We determine the biaxial strain in the (110) plane at which KTaO3 (cubic perovskite) attains an in-plane stress of 7.18 GPa to within 0.80 GPa, using PBEsol in GPAW. No setting other than -2, -1, +1 and +2 % can be sampled.

Starting from -2 %, the calculation gives -8.81 GPa. +1 % is chosen next because the value is too low and more stretching needs more tensile stress. This run gives 3.87 GPa. The last two results, joined by a straight line, meet the target at roughly +1.8 %. At +2 %, the nearest setting, the calculation yields 7.44 GPa. The result is close enough to the target of 7.18 GPa, so no further runs are needed.

All runs described above are listed below in the order performed.

| strain (%) | in-plane stress (GPa) |
|---|---|
| -2 | -8.81 |
| 1 | 3.87 |
| 2 | 7.44 |